## A target defect formation energy among silicon vacancies

The question now is which of 10 silicon vacancies has a defect formation energy of 2.550 eV, to within 0.070 eV. I calculate the defect formation energy with r2SCAN in VASP 6.6.1, one candidate at a time. For each candidate the outward shift of the neighbours is already available from earlier calculations. I list them here.

| candidate | crystal structure | defect | mean outward shift of neighbours (Å) |
|---|---|---|---|
| HfTi3Si8 | Amm2 | Si vacancy (next to 2 Hf, 4 Si and 2 Ti), cell of 35 atoms | 0.00 |
| TaW2MoSi8 | P2/m | Si vacancy (next to 1 Mo, 5 Si, 2 Ta and 2 W), cell of 23 atoms | 0.02 |
| TiWSi4 | F222 | Si vacancy (next to 5 Si, 3 Ti and 2 W), cell of 35 atoms | -0.04 |
| Si3Sn | P-6m2 | Si vacancy (next to 1 Si and 3 Sn), cell of 31 atoms | -0.27 |
| Si11Sn | Cm | Si vacancy (site 10 of 11), cell of 23 atoms | -0.41 |
| SiC | P3m1 | Si vacancy (site 1 of 3), cell of 23 atoms | 0.27 |
| Si3C | P-4m2 | Si vacancy (next to 4 Si), cell of 31 atoms | -0.23 |
| NbWSi4 | Cmmm | Si vacancy (next to 3 Nb, 5 Si and 2 W), cell of 35 atoms | 0.02 |
| SiB3 | Imma | Si vacancy (site 2 of 2), cell of 31 atoms | 0.23 |
| Si2Ge3Sn | P3m1 | Si vacancy (site 2 of 2), cell of 23 atoms | -0.11 |

I rely on a pattern seen earlier for silicon vacancies: those with a larger outward shift of the neighbours mostly show a higher defect formation energy.

1. To begin, I calculate the Si vacancy in Si3Sn and obtain a defect formation energy of 1.391 eV.
2. Since the value lies below the target, I choose a crystal with a larger outward shift of the neighbours. This is the Si vacancy in Si2Ge3Sn (-0.11 Å), which gives 2.509 eV.

This is near enough to 2.550 eV, and I take this crystal as the one sought.